We determine the biaxial strain in its plane at which the mean nearest-neighbour distance of HfSnTe2Se2 (single layer) reaches 2.766 Å to within 0.001 Å, using PBE calculations in CP2K. The search is restricted to the discrete settings -1, -0.5, 0, +0.5 and +1 %.

A first run is performed at 0 % and gives 2.763 Å. The result to date is too low. It is established that stretching a crystal usually moves its atoms apart, so the search continues with +1 %, for which a value of 2.769 Å is obtained. A straight line through the last two runs reaches the target at approximately +0.50 %. The nearest available setting, +0.5 %, gives 2.766 Å. At +0.5 %, the value of 2.766 Å lies within tolerance, concluding the search after three runs.

A chronological summary of all runs discussed above is provided in the table that follows.

```json
[
  {"strain (%)": 0, "mean nearest-neighbour distance (Å)": 2.763},
  {"strain (%)": 1, "mean nearest-neighbour distance (Å)": 2.769},
  {"strain (%)": 0.5, "mean nearest-neighbour distance (Å)": 2.766}
]
```